### Finding the thickness of a film with (10-10) faces that gives Pd2Si (P-62m) a chosen density of states near the Fermi level

We look for the thickness of a film with (10-10) faces that brings the density of states near the Fermi level of Pd2Si (P-62m) to 0.223 states/eV per atom, allowing a tolerance of 0.003 states/eV per atom. The calculations use PBEsol in Quantum ESPRESSO 7.5. Calculations are available only at 5.6, 11.2, 16.8 and 22.4 Å, so the answer has to be one of these settings.

We begin at 5.6 Å and obtain 0.316 states/eV per atom. Starting from the end of the range gave a value that was too high. That leaves settings on one side only. With 11.2 Å the result is 0.256 states/eV per atom. Still short of the target, we push on to 16.8 Å, where the result is 0.232 states/eV per atom. That was in the right direction but fell short, so the next run is at 22.4 Å, further along, which gives 0.224 states/eV per atom. That is close enough to 0.223 states/eV per atom, and the search stops after four runs.